# Finding the share of Na replaced by K that gives Na3SbS4 (I-43m) a target band gap

We search for the share of Na replaced by K at which the band gap of Na3SbS4 (I-43m) reaches 3.884 eV within 0.010 eV, computing each run with PBE0@PBE in GPAW. The crystal structures stem from an earlier relaxation with r2SCAN. Runs are possible only at 0, 33.3, 66.7 and 100 %, and the search therefore stays within this set.

We begin with a run at 0 %. It gives 3.782 eV.

The first run uses the outermost setting and returns a value that is too low, so every remaining candidate lies on one side of it. The next run uses 66.7 % and gives 4.045 eV.

The last two runs define a line that meets the target at roughly 26 %. We take the nearest setting, 33.3 %, and get 3.884 eV.

The value falls within the tolerance. We stop the search.